The task is to find, among 12 crystals that contain selenium, one with a minimum direct gap of 0.7 eV to within 0.1 eV. I run revPBE+D3(BJ) in CP2K 2026.2 for one candidate after another. From earlier calculations I already have the formation energy for every candidate:

```
candidate,structure,formation energy (eV/atom)
Zn5TeSe4,I-4m2,-0.58
K5NaSe3,P-62m,-0.97
CdSe,wurtzite,-0.54
GaSe,P6_3/mmc,-0.58
Cd2HgSe2S,I-4m2,-0.46
Cd2PbSe2S,I-4m2,-0.47
Mg5TeSe4,I-4m2,-1.07
Cd4Te3Se,P-43m,-0.34
In2Se3,Imm2,-0.49
Zn4CdSe4S,Imm2,-0.66
Zn2HgTe2Se,I-4m2,-0.37
Cd3Hg2SeS4,R3m,-0.50
```

For crystals that contain selenium, earlier results link a higher formation energy to a lower value of minimum direct gap in most cases. I pick candidates with this in mind. The search begins with Cd2PbSe2S. Its minimum direct gap is 1.1 eV. That is too high, so I take a crystal with a higher formation energy next: Cd4Te3Se, whose formation energy is −0.34 eV/atom. It gives 0.7 eV. With this crystal the search is complete after two runs.